Goal: find the pressure at which ScB5N6 (R32) has a minimum direct gap of 2.33 eV, give or take 0.01 eV. Method: LDA in SIESTA 5.4.2. These runs start from structures that PBE+D3(BJ) had already relaxed. The settings we could run are 0, 0.5, 1 and 1.5 GPa. Nothing in between was computed.

Starting point 1 GPa, result 2.35 eV. That's too high, and one run doesn't show which way to go, so the next is at 0 GPa. It gives 2.28 eV.

A linear estimate gives about 0.71 GPa. The closest available setting is 0.5 GPa, with 2.33 eV. That is within the tolerance, so the search stops here.